# Screening crystals of three elements for a target estimated Vickers hardness

The goal is an estimated Vickers hardness of 6.4 GPa, within 0.4 GPa, among 8 crystals of three elements. The candidates are calculated one by one with SevenNet-l3i5 in SevenNet. Below is the bulk modulus of every candidate as obtained in earlier calculations.

| candidate | structure | bulk modulus (GPa) |
|---|---|---|
| Si16GeC3 | P1 | 99.91 |
| AlBN2 | R3m | 252.09 |
| Si2Ge3Sn | Imm2 | 68.42 |
| AlB2Sb3 | Imm2 | 63.52 |
| In2SbAs | P3m1 | 41.78 |
| Si2GeSn5 | Cm | 48.36 |
| GaInSb2 | R3m | 32.09 |
| SiSn3C4 | P-43m | 132.75 |

Among crystals of three elements, a higher bulk modulus has mostly gone together with a higher estimated Vickers hardness in earlier results. We use this to choose the next candidate.

The first candidate is SiSn3C4, and its estimated Vickers hardness comes out as 11.9 GPa.

That is too high, so a crystal with a lower bulk modulus is next: In2SbAs, whose bulk modulus is 41.78 GPa. It gives 2.4 GPa.

A linear estimate based on the last two results points to a bulk modulus of about 80.08 GPa. Among the candidates still open, Si2Ge3Sn (68.42 GPa) is nearest, giving 4.4 GPa.

The linear estimate from the last two results is a bulk modulus of about 95.06 GPa, so we take Si16GeC3, whose bulk modulus of 99.91 GPa is nearest among those left. It gives 6.7 GPa.

Since the result agrees with the target value, 6.4 GPa, within the tolerance, this is the crystal we wanted.